Which of the 9 crystals of space group I4/m has a band gap within 0.1 eV of 6.0 eV? I calculated the candidates in turn with HSE06@PBE, using GPAW 26.7.0. Structural relaxation was carried out separately, with PBEsol, prior to these calculations. Each candidate's mean atomic mass, which was available beforehand, is given below.

```
candidate  mean atomic mass (u)
HfGe2SnO6                 53.85
HfSnO3                    69.04
SnS2                      60.94
Ca2ZrSnO6                 38.61
K4NaCl5                   35.66
Mg2HfSnO6                 44.18
HfSnPb2O6                 80.76
Ba2CaWO6                  59.46
Sr2YTaO6                  54.11
```

For crystals of space group I4/m, previous results indicate that the mean atomic mass and the band gap tend to move in opposite directions: where the mean atomic mass is higher, the band gap is mostly smaller. This informs the order of candidates.

The calculation for Sr2YTaO6, the first candidate, gives 5.8 eV.

The value is too low. Moving to a lower mean atomic mass, the next candidate was HfGe2SnO6, with 53.85 u, and it gave 2.6 eV.

For HfGe2SnO6, the outcome departed from the target instead of approaching it, indicating that the mean atomic mass is only a rough guide. Since the result is below the target, I chose a crystal with a lower mean atomic mass, namely K4NaCl5 (35.66 u), which gave 6.5 eV.

A linear estimate from the last two points places the target near a mean atomic mass of 37.99 u. The closest remaining candidate is Ca2ZrSnO6, at 38.61 u, which yielded 6.1 eV.

This crystal is therefore the one that was sought.